Here the question is at which strain along [0001] under uniaxial stress the density of Ga2AsP (R3m) comes to 4.62 g/cm³ (within 0.01 g/cm³). Calculations with MACE-MPA-0 in MACE provide the answer. Runs are available at -1.5, 0, +1.5 and +3 % and at no other settings.

The first run, at 0 %, gives 4.59 g/cm³.
The value so far is too low. Since stretching a crystal usually lowers its density, the next run moved to −1.5 %, which gave 4.62 g/cm³.
That result lies within the tolerance, and no further runs were needed. The search took two runs in total.